Which biaxial strain in the (0001) plane puts the mean nearest-neighbour distance of AlInO3 (R3c) at 1.947 Å, allowing 0.003 Å either way? Runs with SevenNet-l3i5 in SevenNet provide the answer. Runs were possible at a fixed set of values, namely 0, +1.5, +3 and +4.5 %.

At +1.5 %, the first calculation yields 1.964 Å. A known effect guides the next step: stretching a crystal usually moves its atoms apart. The value so far is too high. So the search moves to 0 %. That run gives 1.948 Å. It lies within the tolerance of the target. No further run is needed.